**Which biaxial strain in the (100) plane gives Fe4Ni5Pt (P2/m) the wanted density of states near the Fermi level**

The goal is the biaxial strain in the (100) plane that brings the density of states near the Fermi level of Fe4Ni5Pt (P2/m) to 0.728 states/eV per atom, with a tolerance of 0.006 states/eV per atom. The runs use PBE in CP2K. A relaxation with PBEsol precedes these calculations and supplies the crystal structures. We can run calculations only at -4.5, -3, -1.5 and 0 %.

The search begins at −4.5 %, with a result of 0.821 states/eV per atom.

Because the first run already sits at an extreme setting and its value is too high, the search can only move in one direction. The next run takes −3 % and yields 0.725 states/eV per atom.

This lies within the tolerance of the target, so the search ends here.